The question is which of 14 crystals of space group Pmm2 that contain tin has a density of states near the Fermi level of 0.32 states/eV per atom, within 0.01 states/eV per atom. The density of states near the Fermi level is calculated for one candidate at a time with LDA in VASP 6.6.1. The volume per atom of each candidate is known from earlier calculations and is listed below.

```
candidate   volume per atom (Å³)
CoAg5Sn2                   16.56
TiSnTeO2                   19.02
Ag5PdSn2                   17.10
Ni3Cu3Sn2                  12.64
Si3Sn4C                    23.56
ZnCd3Pt3Sn                 16.86
Ge3SnPb4                   32.00
ZnHg3Pt3Sn                 17.65
Cu3Ag3Sn2                  15.61
NiAg5Sn2                   16.63
Ag3Pd3Sn2                  16.27
CdSnTeSe                   26.76
Li3ZnPt3Sn                 14.38
Mg3ZnPt3Sn                 16.17
```

Earlier results for crystals of space group Pmm2 that contain tin show that those with a larger volume per atom mostly have a lower density of states near the Fermi level. This guides the choice of the next candidate.

The first candidate is ZnCd3Pt3Sn, and its density of states near the Fermi level comes out as 0.35 states/eV per atom. Too high, so I pick ZnHg3Pt3Sn, whose volume per atom is larger at 17.65 Å³. Its result is 0.32 states/eV per atom. The search is complete after two runs, since this crystal is the one that was looked for.